### Which of the crystals of space group Cc has the wanted band gap

Among 14 crystals of space group Cc, we look for one whose band gap is 2.008 eV, allowing 0.200 eV. Each candidate's band gap is calculated in turn using PBE in VASP.

The table below gives the mean atomic mass of each candidate, which is already known.

```
candidate  mean atomic mass (u)
TiSiO4                    23.32
HfTiN2O                   54.07
Mg2VAlO6                  22.25
Hf3Ge3N8                  61.82
AlGa2N3                   34.74
GaP3O9                    23.59
SnO2                      50.24
HfAu2S3                  111.44
ZnSnAsP                   72.50
CoNi2Ru                   69.35
YMg2NbO6                  32.64
ZrHfSi3                   70.79
AlP3O9                    20.30
InP3O9                    27.06
```

Earlier results for crystals of space group Cc show that those with a higher mean atomic mass mostly have a smaller band gap, and we use this to guide the choice of the next candidate.

The search starts with ZnSnAsP, for which the result is 0.207 eV.

Since the result is below the target, we turn to a crystal with a lower mean atomic mass, namely HfTiN2O (54.07 u). It gives 1.770 eV.

Taking the last two results as points on a straight line places the target at a mean atomic mass near 51.26 u. With 50.24 u, SnO2 is the nearest remaining candidate. It gives 2.083 eV.

This crystal satisfies the target of 2.008 eV, which ends the search.